## Searching crystals that contain aluminium for one with a wanted elastic constant C12

To find, among 14 crystals that contain aluminium, the one with an elastic constant C12 of 61 GPa, within 4 GPa, I calculated the candidates one by one using PBE in GPAW. The table below lists the formation energy of each candidate, taken from earlier calculations.

```
candidate	structure	formation energy (eV/atom)
InAlSb2	R3m	-0.14
Al2InAs3	P3m1	-0.38
AlCuO2	R-3m	-2.02
MgAl	R-3m	0.02
Al2PN	R3m	-0.64
TiAl	P4/mmm	-0.41
Al3NiCu2	P-3m1	-0.35
Al4As3P	P-43m	-0.52
ScAl2	cubic Laves	-0.49
Al2CoPt	Heusler	-0.74
AlGaIn2As4	P-4m2	-0.32
Al2CoNi	Heusler	-0.59
Al2SbAs	P3m1	-0.29
Al3SbAsP	P3m1	-0.37
```

Since earlier results for crystals that contain aluminium show that a higher formation energy mostly comes with a lower elastic constant C12, I let this guide the choice.

To begin with I took AlGaIn2As4, which gave 24 GPa. Since the result was below the target, I moved to Al2CoPt, with a lower formation energy of −0.74 eV/atom, and got 142 GPa. From a straight line through the last two results I estimated a formation energy of about −0.45 eV/atom, and ScAl2, at −0.49 eV/atom, was the closest one still untried. Its result was 38 GPa. On a straight line through the previous two points the target falls at a formation energy of about −0.55 eV/atom. Taking the nearest candidate left, Al4As3P (−0.52 eV/atom), gave 52 GPa. Being too low, the result pointed to a crystal with a lower formation energy. That was Al2PN, at −0.64 eV/atom, with a result of 63 GPa. That makes this crystal the one being looked for, and the search stops here.